We ask at which pressure the change in volume per atom of Co3PtSiS2 (R-3m) reaches -4.7 %, within 0.6 %. PBEsol calculations in GPAW answer this. Calculations are available only at 5, 10, 15 and 20 GPa.

The first run, at 10 GPa, gives -6.3 %.

This falls short of the target. A single run gives no direction. At 5 GPa, the result is -3.5 %. No setting meets the tolerance. The target of -4.7 % lies between the results for 5 GPa and 10 GPa, two neighbouring settings. The closer one is 5 GPa, with -3.5 %. A straight line between the two results reaches the target near 7.1 GPa.